## Finding the strain along [100] under uniaxial stress that gives HfO2 (P2_1/c) a wanted minimum direct gap

For HfO2 (P2_1/c), we look for the strain along [100] under uniaxial stress that brings the minimum direct gap to 4.092 eV, within 0.009 eV. Each setting is calculated with PBE, using CP2K. The available settings are -3, -1.5, 0, +1.5 and +3 %. Runs at other values are not possible.

We start at -3 % and obtain 4.150 eV.

Next run: 0 %, which gives 4.053 eV. It was chosen because the first run used a setting at one end of the range and gave too high a value, so all remaining candidates lie on one side.

Drawing a straight line through the last two points puts the target near -1.2 %. We run at -1.5 %, the closest setting, and get 4.095 eV.

This is within the tolerance, so the search stops here.